Finding the share of Pt replaced by Au that gives Pt (fcc) a target volume per atom

At which share of Pt replaced by Au does the volume per atom of Pt (fcc) reach 16.0 Å³, within 0.1 Å³? We answer this with r2SCAN calculations in VASP 6.6.1. We can only run the calculation at the following settings: 0, 25, 50, 75 and 100 %.

Our first calculation is at 50 %. It gives 16.4 Å³.

The value is above the target, but one run does not show the direction. So we try 25 %, which gives 15.8 Å³.

The target of 16.0 Å³ falls between the results for 25 % and 50 %, but both miss it by more than the tolerance. Of the two, 25 % is closer, giving 15.8 Å³. Interpolating linearly between them, we would reach 16.0 Å³ at about 33 %.